# Finding the pressure that gives AgPbAs (P4_2/mmc) a target lattice parameter a

We look for the pressure at which AgPbAs (P4_2/mmc) has a lattice parameter a of 4.8767 Å, within 0.0040 Å, and run PBEsol calculations in VASP 6.6.1 to find it. The data set contains runs at 0, 1.5, 3 and 6 GPa only.

We start at 0 GPa and obtain 4.8847 Å. The current value is too high, and pressure usually shortens the lattice parameters. The search therefore continues with 1.5 GPa, where it finds 4.8653 Å. The search ends without a match. The target of 4.8767 Å lies between the results for the neighbouring settings 0 GPa and 1.5 GPa, yet both miss the tolerance. Of the two, 0 GPa comes closest with 4.8847 Å. Linear interpolation puts the target at roughly 0.6 GPa.